This search concerns C (diamond): which thickness of a hydrogen-capped film with (110) faces gives an ionisation energy of 3.29 eV, within 0.03 eV? Each run is a PBEsol calculation in VASP. We can only run the calculations at 3.8, 5, 6.3 and 7.5 Å.

The first run, at 5 Å, gives 3.49 eV. Too high so far. To learn which way to move, we add a run at 6.3 Å, which gives 3.30 eV. The value lies within the tolerance of the target, so no further runs are needed.